This section determines the biaxial strain in the (111) plane for which Ta (bcc) has a Fermi velocity of 7.031 ×10⁵ m/s, with a tolerance of 0.009 ×10⁵ m/s. The calculations were done with the unnamed code at the HSE06 level. Runs are limited to -0.5, 0, +0.5 and +1 %.

The first run, at 0 %, gives 7.089 ×10⁵ m/s. The value is too high, and the direction of change is not yet known, so a second run is made at -0.5 %, giving 7.110 ×10⁵ m/s. A linear estimate from the last two points puts the target near +1.38 %. The run at +1 %, the closest available setting, gives 6.932 ×10⁵ m/s. Since the results at 0 % and +1 % bracket the target, +0.5 % is tried next and yields 7.027 ×10⁵ m/s. The result is within the tolerance, so no further runs are needed. Total: four runs.